Which of 11 crystals of two elements has a maximum zone-centre phonon frequency without LO shift of 813.7 cm⁻¹, within 10.0 cm⁻¹? We calculate the maximum zone-centre phonon frequency without LO shift for one candidate at a time with TPSS in VASP. Earlier calculations give the mean nearest-neighbour distance of every candidate. The values are listed below.

```
candidate             mean nearest-neighbour distance (Å)
Mg2Si (antifluorite)                               2.7521
CdO (rock salt)                                    2.3714
NbN (rock salt)                                    2.2093
AgMo3 (Cu3Au type)                                 2.8113
CaO (rock salt)                                    2.4101
CrSi2 (P6_422)                                     2.4534
CdAg (CsCl type)                                   2.8945
GeO2 (rutile)                                      1.9080
LaSn3 (Cu3Au type)                                 3.3773
Al2Ru (I4/mmm)                                     2.5933
VN (rock salt)                                     2.0556
```

For crystals of two elements, earlier results link the two properties. Those with a larger mean nearest-neighbour distance mostly have a lower maximum zone-centre phonon frequency without LO shift. The next candidate is chosen on this basis.

The search begins with CaO, which gives 276.8 cm⁻¹.

The result is below the target. Next is GeO2, whose mean nearest-neighbour distance is smaller, at 1.9080 Å. It gives 820.2 cm⁻¹.

The search is complete. This is the crystal it was looking for.